For LaAlO3 (R-3c), which strain along [11-20] under uniaxial stress brings the maximum zone-centre phonon frequency without LO shift to 753 cm⁻¹, within 1 cm⁻¹? We calculate it with PBEsol, using the unnamed plane-wave code. Only 0, +0.75, +1.5 and +2.25 % are possible settings for a run here.

The first calculation is at +1.5 %, and it gives 742 cm⁻¹.
The value falls short, but one run gives no direction. At +2.25 % we get 736 cm⁻¹.
Fit a straight line to the last two results and the target lands at roughly +0.12 %. At 0 %, the nearest setting, we get 752 cm⁻¹.
The search ends at 0 % with 752 cm⁻¹, after three runs.